### Choice of biaxial strain in the (10-10) plane for a target mean nearest-neighbour distance in Co3Sn2S2 (R-3m)

We look for the biaxial strain in the (10-10) plane at which Co3Sn2S2 (R-3m) has a mean nearest-neighbour distance of 2.316 Å, within 0.001 Å. The runs use MACE-MPA-0 in MACE. The set of settings for which results can be obtained is limited to 0, +1.5, +3 and +4.5 %.

First run: 0 %, result 2.312 Å. The current result is too low. It is known that stretching a crystal usually moves its atoms apart. The search therefore moves to +1.5 %, which yields 2.316 Å. The result lies within the tolerance, and the search stops here, after two runs.